Calculations with LDA in GPAW are used to search 10 crystals that contain bismuth. The target is an effective electron mass of 0.318 mₑ, with a tolerance of 0.020 mₑ. One candidate is calculated at a time. The structures used here come from an earlier relaxation with r2SCAN+D3(BJ). The table below gives the band gap of each candidate, taken from earlier calculations.

```json
[
  {"candidate": "Bi2SeO5", "structure": "Aem2", "band gap (eV)": 2.80},
  {"candidate": "AuBiCl4", "structure": "Cmmm", "band gap (eV)": 0.69},
  {"candidate": "Bi2Se2ICl", "structure": "Pmn2_1", "band gap (eV)": 1.30},
  {"candidate": "BiSBr", "structure": "Pnma", "band gap (eV)": 1.80},
  {"candidate": "BiTeBr", "structure": "Pnma", "band gap (eV)": 1.11},
  {"candidate": "BiBr3", "structure": "C2/m", "band gap (eV)": 2.54},
  {"candidate": "Bi2S3", "structure": "Pnnm", "band gap (eV)": 0.45},
  {"candidate": "BiSbS2I2", "structure": "Pmn2_1", "band gap (eV)": 1.46},
  {"candidate": "BiCl", "structure": "C2/m", "band gap (eV)": 0.32},
  {"candidate": "Bi2S2ICl", "structure": "Pmn2_1", "band gap (eV)": 1.62}
]
```

For crystals that contain bismuth, earlier results indicate that the band gap and the effective electron mass tend to rise together. This informs which candidate to try.

1. First, BiSBr is calculated. Its effective electron mass is 0.385 mₑ.
2. Too high. We move to a smaller band gap and select BiSbS2I2, with 1.46 eV. There the value is 0.316 mₑ.

This is the crystal we were looking for.